Target: a formation energy of −3.17 eV/atom, within 0.10 eV/atom. Candidates: 11 crystals that contain lanthanum. Each is calculated with r2SCAN+D3(BJ) in the unnamed code, one at a time.

Earlier calculations provide the volume per atom for all candidates. They are listed here.

| candidate | structure | volume per atom (Å³) |
|---|---|---|
| LaBiS2O | P4/nmm | 22.69 |
| La2MgGeO6 | R-3 | 11.61 |
| LaHf2CuO6 | P4/mmm | 13.41 |
| La2MgHfO6 | R-3 | 12.94 |
| LaAlO3 | R-3c | 10.80 |
| LaTi2AgO6 | P4/mmm | 11.61 |
| ThLaAg4 | P6/mmm | 23.09 |
| LaScO3 | Pnma | 13.20 |
| LaTe2 | Pmmn | 31.74 |
| LaAg2 | P6/mmm | 23.93 |
| La4S3N2 | Pnnm | 23.30 |

Earlier data on crystals that contain lanthanum show a trend. A larger volume per atom mostly comes with a higher formation energy. We start with LaBiS2O, which gives −2.03 eV/atom. This is too high. A crystal with a smaller volume per atom is next: LaScO3, with 13.20 Å³. It gives −3.89 eV/atom. The result falls short of the target. We move to LaHf2CuO6, with a larger volume per atom of 13.41 Å³, and get −3.09 eV/atom. This meets the target of −3.17 eV/atom. The search ends here.